Which of these 10 crystals that contain aluminium has a bulk modulus of 47.3 GPa, within 5.0 GPa? Each candidate is calculated in turn, with PET-OMAD-S in UPET 0.3.1. Below is the formation energy for each candidate, taken from earlier calculations.

| candidate | structure | formation energy (eV/atom) |
|---|---|---|
| ScAl2Ga3N6 | P-4m2 | −1.05 |
| AlIn4Sb4As | R-3m | 0.00 |
| AlIn2As3 | I-4m2 | −0.26 |
| YScAl2Ga4N8 | I-4m2 | −0.98 |
| Ti3Al4Pt | Pm | −0.50 |
| AlIr | CsCl type | −0.92 |
| AlIn5Sb4P2 | P3m1 | −0.09 |
| Al6As2PN3 | Cm | −0.70 |
| MgSc2AlAg4 | P4/nmm | −0.33 |
| ZrAl2Ru | F-43m | −0.48 |

For crystals that contain aluminium, a higher formation energy mostly goes with a lower bulk modulus. We use this to pick the next candidate.

AlIn2As3 is calculated first. It gives 57.6 GPa. Too high. Next comes a crystal with a higher formation energy, AlIn5Sb4P2 (−0.09 eV/atom). Result: 47.7 GPa. The result is within the tolerance. The search ends with this crystal.